# Protocol: finding a chosen maximum gap near the Fermi level within a set of palladium-doped crystals that contain oxygen

Out of 13 palladium-doped crystals that contain oxygen we seek one whose maximum gap near the Fermi level is 1.111 eV to within 0.070 eV, computing the maximum gap near the Fermi level for one candidate at a time with PBEsol in the unnamed plane-wave code.

The distance to the site's neighbours of each candidate is known from earlier calculations and is listed in the table below.

```json
[
  {"candidate": "ZrHfSi2O8", "crystal structure": "Cm", "defect": "Pd-doped, cell of 36 atoms", "mean distance to neighbours (Å)": 1.9684},
  {"candidate": "SrTiO3", "crystal structure": "I4/mcm", "defect": "Pd-doped, cell of 40 atoms", "mean distance to neighbours (Å)": 1.9753},
  {"candidate": "TiO2", "crystal structure": "I4_1/amd", "defect": "Pd-doped, cell of 30 atoms", "mean distance to neighbours (Å)": 1.9750},
  {"candidate": "Bi2SeO2", "crystal structure": "I4/mmm", "defect": "Pd-doped, cell of 25 atoms", "mean distance to neighbours (Å)": 2.5167},
  {"candidate": "Ta2O5", "crystal structure": "Cmmm", "defect": "Pd-doped, cell of 28 atoms", "mean distance to neighbours (Å)": 1.9610},
  {"candidate": "In2O3", "crystal structure": "R-3c", "defect": "Pd-doped, cell of 30 atoms", "mean distance to neighbours (Å)": 2.1111},
  {"candidate": "HfTiO4", "crystal structure": "I-4m2", "defect": "Pd-doped, cell of 30 atoms", "mean distance to neighbours (Å)": 2.0078},
  {"candidate": "SiO2", "crystal structure": "P3_221", "defect": "Pd-doped, cell of 54 atoms", "mean distance to neighbours (Å)": 1.9040},
  {"candidate": "Cu2O", "crystal structure": "Pn-3m", "defect": "Pd-doped, cell of 24 atoms", "mean distance to neighbours (Å)": 2.0197},
  {"candidate": "ZrO2", "crystal structure": "P4_2/nmc", "defect": "Pd-doped, cell of 48 atoms", "mean distance to neighbours (Å)": 2.0061},
  {"candidate": "Ag2BiO3", "crystal structure": "Pc", "defect": "Pd-doped, cell of 24 atoms", "mean distance to neighbours (Å)": 1.9940},
  {"candidate": "ZnO", "crystal structure": "wurtzite", "defect": "Pd-doped, cell of 36 atoms", "mean distance to neighbours (Å)": 2.1353},
  {"candidate": "BaNiO3", "crystal structure": "P6_3mc", "defect": "Pd-doped, cell of 30 atoms", "mean distance to neighbours (Å)": 1.9951}
]
```

For palladium-doped crystals that contain oxygen, earlier results suggest that the distance to the site's neighbours and the maximum gap near the Fermi level mostly move in opposite directions. Candidates with a larger distance to the site's neighbours are therefore expected to have a smaller maximum gap near the Fermi level.

The first candidate is Pd-doped SrTiO3, with a maximum gap near the Fermi level of 1.243 eV. The result lies above the target, which points to a larger distance to the site's neighbours. The next candidate is Pd-doped BaNiO3, with 1.9951 Å, and it gives 1.087 eV. With this the search is complete. This crystal meets the target of 1.111 eV within the tolerance.